### Tuning the mean nearest-neighbour distance of WMoSe4 (single layer) by biaxial strain in its plane

For WMoSe4 (single layer) I looked for the biaxial strain in its plane that gives a mean nearest-neighbour distance of 2.5298 Å, accepting a deviation of up to 0.0010 Å. The calculations were done with r2SCAN in GPAW. Only the following settings can be run: 0, +1, +2 and +3 %.

Starting point: +3 %, with a result of 2.5509 Å. The value so far is too high. Since stretching a crystal usually moves its atoms apart, I moved to +1 %, which gave 2.5365 Å. The straight line through the last two results meets the target at about +0.1 %. At 0 %, the closest setting, the result is 2.5298 Å. This is close enough to the target of 2.5298 Å, and the search ends after three runs.